Which of 15 crystals of space group Pmm2 has a density of 5.72 g/cm³, within 0.20 g/cm³? To answer this, candidates are calculated one after another with MACE-MPA-0+D3(BJ) in MACE 0.3.16.

The candidates and their known mean atomic masses are listed in the table.

| candidate | mean atomic mass (u) |
|---|---|
| BeCd2HgS4 | 70 |
| LiZr2BiO6 | 49 |
| MgZn3O4 | 36 |
| W3MoSe8 | 107 |
| Mg2ZrSiO6 | 26 |
| Sr2HfTiO6 | 50 |
| GaB3PN3 | 22 |
| CdHg3Br8 | 113 |
| ZrHf3O8 | 63 |
| Mg2ZrTiO6 | 28 |
| MgSn3O4 | 56 |
| CdHgTeSe | 130 |
| Zr2BrN2Cl | 54 |
| ZrHfBr2N2 | 76 |
| Sr2ZrTiO6 | 41 |

For crystals of space group Pmm2, earlier results show that a higher mean atomic mass mostly goes with a higher density, and the choice of candidates followed this trend.

1. Mg2ZrSiO6 is calculated first, with a result of 3.63 g/cm³.
2. Too low, so a crystal with a higher mean atomic mass is tried: ZrHf3O8, at 63 u, which gives 9.35 g/cm³.
3. From a straight line through the last two results, the target should lie at a mean atomic mass of about 40 u. Sr2ZrTiO6, at 41 u, is the nearest of those left and gives 5.05 g/cm³.
4. The last two results give a linear estimate of about 44 u for the mean atomic mass. Among the candidates left, LiZr2BiO6 is closest with 49 u, and its result is 5.65 g/cm³.

This is within the tolerance, and the search ended after four runs with this crystal.